Adjusting pressure to obtain a given effective electron mass for H4SeCN2 (P2_12_12)

The question taken up next concerns H4SeCN2 (P2_12_12): which pressure gives it an effective electron mass of 1.142 mₑ, to within 0.004 mₑ? It is settled by calculations with r2SCAN+D3(BJ) in the unnamed code. Calculations are available at 0, 1, 2 and 3 GPa and at no other settings.

Starting at 0 GPa gives a value of 1.229 mₑ. Too high a value from the first run, made at the end of the available range, leaves only one direction open. The next run therefore uses 2 GPa and gives 1.144 mₑ. Since this falls within the tolerance, the search is complete.